### Band gap of MgZnO2 (Pmma) as a function of biaxial strain in the (100) plane

The aim is to find the biaxial strain in the (100) plane at which the band gap of MgZnO2 (Pmma) reaches 3.572 eV, within 0.020 eV. This is determined with GLLB-SC calculations in GPAW. Before the calculations, the structures were relaxed using PBE+D3(BJ). Runs are available at -2, -1, 0, +1 and +2 % and at no intermediate or further settings.

A first run at +2 % results in 3.345 eV. With the first run at the edge of the range giving too low a value, the search could only move in one direction. +1 % was therefore used next and gave 3.442 eV. A straight line through the last two runs reaches the target at about −0.3 %. The nearest available setting is 0 %, which gives 3.558 eV. This meets the target within the tolerance. The search stops here, with three runs made in total.